**Which biaxial strain in the (0001) plane gives GaBPN (P-6m2) the wanted mean nearest-neighbour distance**

This entry records a search over biaxial strain in the (0001) plane for GaBPN (P-6m2). The target is a mean nearest-neighbour distance of 1.894 Å, within 0.004 Å, and each run is a PBE+D4 calculation in CP2K 2026.2. The available runs cover -2.4, -1.2, 0, +1.2 and +2.4 % and nothing in between.

My first calculation is at -1.2 %. It gives 1.826 Å. With the value too low, I used what is known from physics: stretching a crystal usually moves its atoms apart. That pointed me to 0 %, and the run gave 1.848 Å.

Drawing a straight line through the last two results puts the target at about +2.5 %. At +2.4 %, the nearest setting I can use, the result is 1.892 Å. At +2.4 % I get 1.892 Å, which meets the target of 1.894 Å. In total I made three runs.